## Search among crystals that contain carbon for a crystal with a specified density

To identify a crystal with a density of 13.735 g/cm³ (tolerance 0.300 g/cm³) among 12 crystals that contain carbon, PET-MAD-S 1.6 calculations were run in UPET for one candidate at a time. For all candidates, the mean atomic mass had been determined previously. The values are listed below.

| candidate | mean atomic mass (u) |
|---|---|
| WMoC2 (Pmm2) | 75.95 |
| ZrTa5CN5 (P3m1) | 89.83 |
| TaNbCN (P-6m2) | 74.97 |
| Si4SnC3 (P3m1) | 33.39 |
| TaNb6C7 (R-3m) | 58.75 |
| La3Sc3Zn2C2 (P-4m2) | 70.64 |
| Ti4TaW3C4 (Cm) | 81.00 |
| Zr2Nb6C3N5 (P3m1) | 52.87 |
| Ti2InC (P6_3/mmc) | 55.64 |
| HfTiC2 (Pmmn) | 62.59 |
| Zr4Hf2CN5 (C2/m) | 66.99 |
| Hf5TiC6 (C2/m) | 84.37 |

For crystals that contain carbon, previous results indicated that a higher mean atomic mass was mostly accompanied by a higher density. This trend was used to choose the next candidate. A first calculation for Zr4Hf2CN5 yielded a density of 9.166 g/cm³. The value was below the target. A crystal with a higher mean atomic mass, ZrTa5CN5 at 89.83 u, was calculated next and yielded 13.646 g/cm³. This crystal met the requirement, and the search ended after two runs.